The target was a volume per atom of 33.90 Å³, within 0.70 Å³, and the candidates were 15 crystals that contain bromine. I calculated them one at a time with PET-OMat-S in UPET 0.3.1.

For every candidate the mean atomic mass was already available, as listed below.

```
candidate      structure  mean atomic mass (u)
LiAuBr2             R-3m                    91
NaTiBrN              R3m                    41
Ca4IBr7               Cm                    71
Li6VBr8            Fm-3m                    49
Rb2ScAgBr6         Fm-3m                    80
NaAg4Br5            C2/m                    85
Cu2BrCl           Pmc2_1                    61
Ca2SbBr            P-6m2                    70
K2In2IBr2Cl         P4mm                    79
Ca2Si2As2PBr3         Cm                    56
KBrO3                R3m                    33
Na2CuBr2Cl          P3m1                    51
Na2BrCl           P4/mmm                    40
K2PtBr4           P4/mmm                    85
Na2MoBr3Cl3          R3m                    54
```

I relied on a trend seen in earlier results for crystals that contain bromine: a higher mean atomic mass mostly came with a larger volume per atom.

The search began with Li6VBr8, for which I got 22.29 Å³. Since the value was too low, I went for Rb2ScAgBr6, with a higher mean atomic mass of 80 u. It came out at 33.76 Å³. Since that was close enough to 33.90 Å³, this crystal was the one sought.